Task: find which of 11 crystals of two elements has a maximum zone-centre phonon frequency without LO shift of 504.85 cm⁻¹ within 10.00 cm⁻¹, calculating the maximum zone-centre phonon frequency without LO shift with SevenNet-l3i5 in SevenNet 0.13.0 for one candidate at a time. Earlier calculations give the mean nearest-neighbour distance of each candidate:

| candidate | structure | mean nearest-neighbour distance (Å) |
|---|---|---|
| TiTa | Cmmm | 2.8346 |
| Cr2In | I4/mmm | 2.5452 |
| HfRh3 | Cu3Au type | 2.7955 |
| CoCu | WC type | 2.5023 |
| AlRu | CsCl type | 2.6026 |
| TaN | WC type | 2.2388 |
| BaSi | Cmcm | 2.9575 |
| Ni7Ru | Im-3m | 2.4397 |
| Ge7C | Amm2 | 2.2452 |
| CaF2 | fluorite | 2.3866 |
| Si5Pb3 | C222 | 2.6667 |

Earlier results for crystals of two elements show that those with a larger mean nearest-neighbour distance mostly have a lower maximum zone-centre phonon frequency without LO shift. This guides the choice.

1. CoCu comes first and yields 293.90 cm⁻¹.
2. The result is too low. TaN, with the smaller mean nearest-neighbour distance of 2.2388 Å, follows and gives 502.80 cm⁻¹.

This matches 504.85 cm⁻¹ within the tolerance, so this crystal is the one looked for.